**A step-by-step search among crystals of four elements for a target effective hole mass**

We have 12 crystals of four elements. We want one with an effective hole mass of 1.816 mₑ, give or take 0.060 mₑ. Each candidate is calculated separately with PBEsol in Quantum ESPRESSO. Earlier calculations give the band gap of each candidate. The table below lists these values.

```
candidate	structure	band gap (eV)
Mg2Zn2CdS5	R3m	1.69
ScAl2InN4	P2/m	1.84
LaScHf2O7	C2	4.10
Sn2Pb4Sb2O13	Imm2	1.24
La2ScInO6	R3	4.09
Al6GaBN8	Pm	3.72
HgPbSeS	P3m1	0.43
MgZnAl4Te8	F-43m	0.59
ZrHf2SnO8	Pmmm	2.38
MnCdTeSe	R3m	0.33
Al4Ga2As5P	Cm	1.03
YScAl2N4	P2/m	0.58
```

We can use earlier results for crystals of four elements. In these, a larger band gap usually comes with a larger effective hole mass. So the band gap helps us choose.

Our first choice is MgZnAl4Te8. For it we obtain 0.410 mₑ. The result is below what we want. We turn to ZrHf2SnO8, which has a larger band gap of 2.38 eV. Its calculation gives 1.836 mₑ. This crystal is the one we wanted. The search ends after two runs.